We have 12 crystals of space group R3m and want one whose elastic constant C33 is 92.0 GPa, give or take 7.0 GPa. We calculate the elastic constant C33 for one candidate after another with PET-MAD-S 1.6 in UPET.

We know the volume per atom of every candidate from earlier calculations. The table shows them.

\begin{tabular}{lr}
\hline
candidate & volume per atom (Å³) \\
\hline
BeGeAs2 & 19.97 \\
GaIn4P5 & 24.62 \\
MgSnN2 & 14.11 \\
HfNbSiC & 14.69 \\
In2TeC & 24.83 \\
Ca2AuN & 20.11 \\
CuGeAsSe & 21.88 \\
GaBP2 & 15.72 \\
NaBiSeS & 25.48 \\
Al2SbAs & 26.17 \\
Be3Cd4Te6Se & 28.72 \\
Si6GeSn3 & 24.54 \\
\hline
\end{tabular}

If we look at earlier results for crystals of space group R3m, a larger volume per atom mostly comes with a lower elastic constant C33. We choose the next candidate with that in mind. We start with Si6GeSn3, and its elastic constant C33 comes out at 135.1 GPa. That is too high, so we pick a crystal with a larger volume per atom: Al2SbAs, at 26.17 Å³, which gives 118.2 GPa. The linear estimate from our last two results points to a volume per atom of about 28.70 Å³. We take Be3Cd4Te6Se, nearest at 28.72 Å³, and get 95.5 GPa. This crystal fits 92.0 GPa, and the search ends here after three runs.